Matching a set effective electron mass across crystals that contain silicon

The search covers 10 crystals that contain silicon. Its aim is an effective electron mass of 0.46 mₑ, within 0.01 mₑ. Each step is one calculation with PBE in Quantum ESPRESSO 7.5. Each candidate has a band gap from earlier calculations. These values are collected in the table.

| candidate | band gap (eV) |
|---|---|
| Al2In2SiO8 (C2/m) | 1.675 |
| SiO2 (P4_2/mnm) | 5.076 |
| HfSi2O6 (C222) | 4.934 |
| HfSi2O6 (C2) | 5.101 |
| Si2GeSnO8 (Pmmm) | 1.902 |
| Si10GeSn (Cm) | 0.474 |
| Al2Ga2SiO8 (C2/m) | 3.199 |
| Na2MgSi2O6 (R-3) | 3.195 |
| Lu2Si2O7 (C2/m) | 4.902 |
| Al2GaInSiO8 (Cm) | 2.217 |

The choice of candidate follows a rule for crystals that contain silicon. In earlier results, a larger band gap mostly came with a larger effective electron mass.

1. For HfSi2O6 (C2), the first candidate, the effective electron mass is 0.55 mₑ.
2. The value is too high. The search moves to a smaller band gap. For Al2Ga2SiO8, with 3.199 eV, the result is 0.37 mₑ.
3. The value is too low. The search moves to a larger band gap. For Lu2Si2O7, with 4.902 eV, the result is 0.46 mₑ.

This result meets the target of 0.46 mₑ. The search ends with this crystal.